Finding the share of O replaced by Si that gives La2O3 (P-3m1) a chosen lattice parameter c

For La2O3 (P-3m1), we look for the share of O replaced by Si that gives a lattice parameter c of 7.15 Å, to within 0.05 Å. Each run is a SevenNet-l3i5 calculation in SevenNet. We can carry out runs at 0, 5.56, 11.11 and 16.67 % and at no other settings.

We begin at 5.56 % and obtain 6.32 Å. This is too low, and a single run does not tell us which way to go. A second run at 11.11 % gives 6.62 Å.

A straight line through the last two runs reaches the target at about 20.9 %. The nearest setting available is 16.67 %, which gives 7.12 Å. This is within the tolerance, and the search ends here after three runs.